Data for films with (110) faces that contain sulfur: locating a given electron affinity

Among 13 films with (110) faces that contain sulfur, one with an electron affinity of 4.32 eV is wanted, to within 0.10 eV. The electron affinity is obtained for each candidate in turn with PBEsol, using Quantum ESPRESSO 7.5.

The following table lists the band gap of the candidates, drawn from calculations carried out earlier.

| candidate | crystal structure | film | band gap (eV) |
|---|---|---|---|
| AgGaS2(110) | I-42d | 12.0 Å | 1.60 |
| SrSnS2(110) | – | 8 Å, Sn at the surface | 0.97 |
| NaLaS2(110) | I4_1/amd | 8.1 Å | 2.40 |
| GeS2(110) | I-42d | 5.9 Å | 1.95 |
| Cd3Te2S(110) | – | 14 Å, S at the surface | 0.82 |
| Ba3Ca2S5(110) | – | 11 Å, Ca at the surface | 1.39 |
| KHS(110) | P2_1/m | 9.5 Å | 3.20 |
| TiS2(110) | I-42d | 9.5 Å | 1.18 |
| NiS2(110) | Pa-3 | 3.9 Å | 0.17 |
| Ba2MgSO6(110) | Fm-3m | 8.2 Å | 1.15 |
| SnS(110) | Pnma | 7.5 Å | 1.03 |
| HgS(110) | zinc blende | 10.4 Å | 0.46 |
| Na2PS3(110) | C2/m | 16.7 Å | 2.75 |

For films with (110) faces that contain sulfur, previous results indicate that the band gap and the electron affinity tend to move in opposite directions, a larger band gap mostly accompanying a smaller electron affinity. The next candidate is chosen with this in mind.

The first calculation, for TiS2(110), yields 5.29 eV. This is too high, so the next candidate has a larger band gap: AgGaS2(110), with 1.60 eV. It gives 4.38 eV. This crystal matches the target within the tolerance and is the one sought.